**Finding a suitable Young's modulus among crystals of three elements**

In this example we search 11 crystals of three elements for one with a Young's modulus of 102.05 GPa, within 3.00 GPa. Each candidate's Young's modulus is calculated in turn with PET-OMat-S+D3(BJ) in UPET 0.3.1. The table below lists the mean nearest-neighbour distance of each candidate, taken from earlier calculations.

```
candidate,structure,mean nearest-neighbour distance (Å)
Cs3LiGe4,Pnma,3.0002
Lu2ZnS4,spinel,2.4490
Ba4As2O,I4/mmm,2.9028
CdHg2S3,Cmc2_1,2.5478
InBiSe3,C2/m,2.7745
ZnSiN2,R3m,1.7811
Ga4SeS3,P-3m1,2.3787
Bi3Te2S,P-3m1,2.9850
ZrSiS4,P2/m,2.3864
Bi3Te2Se,P3m1,3.0322
Cs5Sr2Bi3,I4/mmm,3.7666
```

For crystals of three elements, earlier results suggest that the Young's modulus is mostly lower where the mean nearest-neighbour distance is larger. This is our guide in choosing the next candidate.

We start with InBiSe3, whose Young's modulus comes out as 46.32 GPa. Since the value is too low, we look for a smaller mean nearest-neighbour distance. Ga4SeS3 has 2.3787 Å, and its result is 56.92 GPa. That is too low, so we pick a crystal with a smaller mean nearest-neighbour distance: ZnSiN2, whose mean nearest-neighbour distance is 1.7811 Å. It gives 235.20 GPa. Here the search finishes, and it has not turned up the crystal we wanted. Based on our results and on the rule used to choose candidates, a mean nearest-neighbour distance between 1.7811 Å and 2.3787 Å would be expected, but none of the candidates still untried has one. Of everything we computed, Ga4SeS3's value of 56.92 GPa was the closest.